# MgZnO2 (R-3m): the biaxial strain in the (11-20) plane for a given isotopically pure lattice thermal conductivity at 300 K

The task is to find the biaxial strain in the (11-20) plane at which MgZnO2 (R-3m) has an isotopically pure lattice thermal conductivity at 300 K of 7.9 W/(m K), within 0.2 W/(m K). The calculations use PET-OMAD-S in UPET. Runs are possible only at -1.5, -0.75, 0, +0.75 and +1.5 %.

The first run, at 0 %, gives 10.2 W/(m K). This is too high. One run does not show which way to go, so a second run follows at +1.5 %. It gives 8.0 W/(m K). This lies within the tolerance. The search ends after two runs.